### Zr2SiPbO8 (I-4m2): adjusting strain along [001] under uniaxial stress to reach a set band gap

At what strain along [001] under uniaxial stress does Zr2SiPbO8 (I-4m2) have a band gap of 2.077 eV, within 0.010 eV? vdW-DF-cx runs in VASP 6.6.1 are used to find out. All crystals were relaxed with PBEsol first. The available settings are 0, +0.8, +1.6 and +2.4 %, and nothing in between can be run.

Starting at 0 % yields 2.212 eV. Already at an end of the range, the first run gave a value that is too high. That leaves settings on one side only. Next is +0.8 %, which gives 2.140 eV. A straight line through the last two runs reaches the target near +1.50 %. The nearest available setting is +1.6 %, which gives 2.071 eV. That is within the tolerance of the target, so the search ends.